**Worked example: choosing from crystals that contain oxygen by Debye temperature**

We are given 11 crystals that contain oxygen and wish to find one whose Debye temperature lies within 20.0 K of 483.9 K. The Debye temperature is computed for a single candidate at a time, with PBEsol in VASP 6.6.1. For each candidate the volume per atom has been calculated before, and the values are listed in the table.

```
candidate,volume per atom (Å³)
LiTaO3 (P4/mbm),11.31
Cd3CoO4 (Pm-3m),12.24
ZrSi2GeO8 (P-1),9.35
MgWO4 (Cmcm),13.25
VO (Pm-3m),9.72
PbBiO3 (cubic perovskite),16.05
Mg4ZnO5 (I4/m),9.41
RbNa3Li4O4 (Pm),12.26
Na3P2NO6 (Imm2),14.74
Sc2TaNbO8 (Immm),11.80
Ca2ZnO3 (P-3m1),12.16
```

For crystals that contain oxygen, earlier results indicate that the Debye temperature is mostly lower where the volume per atom is larger. We let this steer the search. Starting with Mg4ZnO5, the calculation gives 802.6 K. That is too high, so we turn to a crystal with a larger volume per atom: RbNa3Li4O4, whose volume per atom is 12.26 Å³. It gives 403.8 K. From a linear estimate, a volume per atom of about 11.69 Å³ should hit the target. Of the remaining crystals, Sc2TaNbO8 is closest at 11.80 Å³, and its result is 589.1 K. The straight line through the last pair of results reaches the target at a volume per atom of about 12.06 Å³. We therefore take Ca2ZnO3, whose volume per atom is 12.16 Å³, and find 478.8 K. So this is the crystal we were seeking, and no further candidates need be examined.